## Determination of the biaxial strain in the (001) plane that yields a prescribed density in Ta2W2Mo3 (C2/m)

Calculations with r2SCAN in VASP 6.6.1 are used to find the biaxial strain in the (001) plane for which Ta2W2Mo3 (C2/m) attains a density of 14.821 g/cm³, to within 0.020 g/cm³. The settings considered here are restricted to -2.4, -1.6, -0.8 and 0 %.

The first run, at 0 %, yields 14.768 g/cm³. It is known that stretching a crystal usually lowers its density. With the current value too low, the calculation was therefore repeated at -0.8 %, which yielded 14.870 g/cm³. The results for -0.8 % and 0 % lie on either side of 14.821 g/cm³, and no other settings are available between them. Since both miss the tolerance, the search is concluded without success. The closer result, 14.870 g/cm³, belongs to -0.8 %, and a linear estimate places the target near -0.42 %.